Target: a density of 4.338 g/cm³ for MgAlInO4 (R3m), within 0.060 g/cm³. Setting: share of In replaced by Sc. Method: SevenNet-0 in SevenNet. The available settings are limited to 0, 33.3, 66.7 and 100 %.

First up is 66.7 %, giving 3.871 g/cm³. The value is too low so far. One run is not enough to tell which direction helps, so we try 100 % next, which gives 3.433 g/cm³. By a linear estimate from the last two points, the target sits at about 31 %. The run at 33.3 %, the closest available, gives 4.302 g/cm³. Close enough to 4.338 g/cm³, so no further runs are needed.